LaGa2Rh3 (P6/mmm): finding the biaxial strain in the (0001) plane that gives the wanted in-plane stress

For LaGa2Rh3 (P6/mmm), which biaxial strain in the (0001) plane gives an in-plane stress of 1.82 GPa? A result within 0.40 GPa counts. We find out with PBEsol in VASP. Only a fixed set of settings can be run: -2, -1, +1 and +2 %.

At -1 %, the first run gives -2.35 GPa. With the value too low, we look to what we know: more stretching needs more tensile stress. This points to +1 %, which gives 1.97 GPa. The search ends here, after two runs, since this result meets the target within the tolerance.